**Finding the biaxial strain in the (001) plane at which Si3Ge4Sn (Pmm2) reaches a target maximum zone-centre phonon frequency without LO shift**

Exercise: at which biaxial strain in the (001) plane does the maximum zone-centre phonon frequency without LO shift of Si3Ge4Sn (Pmm2) reach 397 cm⁻¹, within 1 cm⁻¹? Calculations with PBE in GPAW answer this. Only the settings -1, 0, +1 and +2 % can be used for runs.

A first run at +2 % yields 378 cm⁻¹. Result of the first run: too low, at the end of the range. Hence the search continues on the one remaining side, with 0 %, which gives 390 cm⁻¹. Drawing a straight line through the last two points puts the target near -1.2 %. We run the nearest setting, -1 %, and get 397 cm⁻¹. This matches 397 cm⁻¹ within the tolerance, which ends the search.